Which of 8 crystals that contain zirconium has a band gap of 3.1 eV, within 0.1 eV? We calculate the band gap with vdW-DF-cx in Quantum ESPRESSO 7.5, one candidate at a time. Note the two steps: the structures were relaxed with PBE+D3(BJ), and the properties were calculated afterwards with a different method. Here are the candidates with their mean atomic mass, which is known in advance.

```
candidate     structure  mean atomic mass (u)
ZrNbSe4           P-3m1                 83.34
ZrPtSe4           P-3m1                100.36
ZrNCl              R-3m                 46.89
ZrHfSn2Se2S6       P3m1                 71.45
ZrSnSe3S           P3m1                 79.82
ZrMo2O8           P-3m1                 37.37
ZrSnSeS3           P3m1                 64.18
ZrTaSe4           P-3m1                 98.01
```

The choice of candidate is guided by earlier results for crystals that contain zirconium, in which a higher mean atomic mass mostly came with a smaller band gap.

A first calculation for ZrHfSn2Se2S6 gives 0.4 eV.

The value lies below the target. We therefore choose a crystal with a lower mean atomic mass, namely ZrNCl (46.89 u), which gives 1.7 eV.

Since the result is below the target, we look for a lower mean atomic mass. ZrMo2O8, at 37.37 u, gives 3.1 eV.

With a result this close to 3.1 eV, this crystal is the answer, found after three runs.